**Screening crystals of space group P4/mmm by shear modulus**

Which of 11 crystals of space group P4/mmm attains a shear modulus of 148.0 GPa, within a tolerance of 5.0 GPa? Candidates are calculated in turn, at the LDA level in CP2K. From earlier work, the mean nearest-neighbour distance is available for each of the candidates, and is collected in the following table.

```
candidate  mean nearest-neighbour distance (Å)
HgGeTeSe                                 2.872
MgHgTeSe                                 2.875
NiCu2Hg                                  2.603
ScGaN2                                   2.164
GeSnS2                                   2.754
Cd2SeS                                   2.745
PbSnS2                                   2.875
GaInSe2                                  2.797
Ge2SeS                                   2.706
YScN2                                    2.318
Ti2CN                                    2.104
```

Among crystals of space group P4/mmm, a larger mean nearest-neighbour distance has generally gone together with a lower shear modulus in earlier results. The search makes use of this. First in line is Cd2SeS, with a calculated shear modulus of 37.2 GPa. This is too low, so a crystal with a smaller mean nearest-neighbour distance is taken next: YScN2, whose mean nearest-neighbour distance is 2.318 Å. It gives 148.9 GPa. The result agrees with the target of 148.0 GPa to within the tolerance, so this crystal is the one required.